We look for the biaxial strain in the (100) plane at which the minimum direct gap of Ga2AsP (P-4m2) reaches 0.860 eV, within 0.020 eV, using PBEsol in Quantum ESPRESSO. Only the settings -1, 0, +1 and +2 % are available for runs.

The first run, at 0 %, gives 1.038 eV.

Too high so far. To find the right direction, a second run at +1 % is made, giving 0.852 eV.

Target reached: +1 % gives 0.852 eV, using two runs in total.